Task: find the strain along [1-100] under uniaxial stress at which InSe (P6_3/mmc) has a volume per atom of 29.531 Å³ (tolerance 0.020 Å³). Method: r2SCAN+D3(BJ), in the unnamed plane-wave code. Runs can be made only at -1, 0, +1 and +2 %.

First result, at 0 %, is 29.680 Å³. It is known that stretching a crystal usually gives it more volume. With the value too high, the search moves to −1 %, which gives 29.538 Å³. This is close enough to the target, and the search ends here after two runs.